### Selection of a crystal with a target longitudinal speed of sound from crystals of space group Pm-3n

To find which of 9 crystals of space group Pm-3n has a longitudinal speed of sound of 5.88 km/s within 0.07 km/s, calculations with PBE in VASP were carried out candidate by candidate.

The following table gives the mean nearest-neighbour distance of the candidates, taken from earlier calculations.

```json
[
  {"candidate": "Nb3Pt", "mean nearest-neighbour distance (Å)": 2.668},
  {"candidate": "Nb3Si", "mean nearest-neighbour distance (Å)": 2.630},
  {"candidate": "TiMo3", "mean nearest-neighbour distance (Å)": 2.596},
  {"candidate": "Mo3Si", "mean nearest-neighbour distance (Å)": 2.526},
  {"candidate": "Nb3Sb", "mean nearest-neighbour distance (Å)": 2.724},
  {"candidate": "Nb3Au", "mean nearest-neighbour distance (Å)": 2.693},
  {"candidate": "Ta3Au", "mean nearest-neighbour distance (Å)": 2.697},
  {"candidate": "W", "mean nearest-neighbour distance (Å)": 2.616},
  {"candidate": "Ta3Sb", "mean nearest-neighbour distance (Å)": 2.728}
]
```

Earlier results for crystals of space group Pm-3n show that those with a larger mean nearest-neighbour distance mostly have a lower longitudinal speed of sound. This relation was used to guide the choice of candidates.

A value of 5.63 km/s was obtained for the first candidate, Nb3Sb. This result is too low, so a candidate with a smaller mean nearest-neighbour distance was taken next: Ta3Au, with a mean nearest-neighbour distance of 2.697 Å. It gave 4.16 km/s. The calculation for Ta3Au contradicted the rule of thumb by moving away from the target. Other factors besides the mean nearest-neighbour distance are therefore involved, and the search was continued. A crystal with a smaller mean nearest-neighbour distance was needed after this low value, and Mo3Si, at 2.526 Å, was calculated, giving 6.91 km/s. Drawing a straight line through the last two results gives a mean nearest-neighbour distance of about 2.590 Å. Calculation of TiMo3, the nearest remaining candidate at 2.596 Å, yielded 5.88 km/s. The result matches the target of 5.88 km/s, and the search among the crystals was ended.